Which of 10 crystals of space group Cm has a maximum zone-centre phonon frequency without LO shift of 673 cm⁻¹, within 20 cm⁻¹? The maximum zone-centre phonon frequency without LO shift is calculated for one candidate at a time, with MACE-MPA-0 in MACE 0.3.16. The table lists the volume per atom of each candidate, taken from earlier calculations.

| candidate | volume per atom (Å³) |
|---|---|
| Ba3SrBr4O2 | 32.114 |
| GeSn5O6 | 18.659 |
| Ge2Sb2Te4Se | 31.557 |
| AlGaInN3 | 12.593 |
| AlGa2In3As6 | 26.608 |
| Si3Ge3SnC | 19.697 |
| YAl3Ga2N6 | 12.049 |
| Al5CoIr | 14.244 |
| Zn2MoSiO7 | 12.725 |
| GaCd2CuTe4 | 32.587 |

Within crystals of space group Cm, those with a larger volume per atom have mostly shown a lower maximum zone-centre phonon frequency without LO shift in earlier results, and this guides the search.

1. First in line is AlGa2In3As6, with a calculated value of 323 cm⁻¹.
2. Since the value is too low, we turn to Al5CoIr, with a smaller volume per atom of 14.244 Å³. The result is 370 cm⁻¹.
3. This is too low, so a crystal with a smaller volume per atom is tried next: YAl3Ga2N6, whose volume per atom is 12.049 Å³. It gives 776 cm⁻¹.
4. A linear estimate based on the last two results points to a volume per atom of about 12.606 Å³, and AlGaInN3, the nearest remaining candidate at 12.593 Å³, yields 679 cm⁻¹.

With this result, the search has found its crystal after four runs.